My goal was a minimum direct gap of 0.99 eV for Ga7InSe4S4 (Cm), within 0.02 eV, by adjusting the strain along [010] under uniaxial stress. I did the calculations in SIESTA at the PBE+D3 level. Any run I do has to be at one of -2, -1, 0, +1 and +2 %, as no other settings are possible.

I started at 0 % and got 0.94 eV.

This was too low. To see which way the value moves, I ran +2 % as well and got 0.76 eV.

A straight line through the last two runs reaches the target at about -0.6 %. The nearest setting I could use was -1 %, and it gave 1.02 eV.

I could not find a setting within the tolerance. The target, 0.99 eV, lies between what I got for -1 % and for 0 %, which are next to each other in the list. -1 % is closer, with 1.02 eV, and linear interpolation suggests the target would be reached near -0.6 %.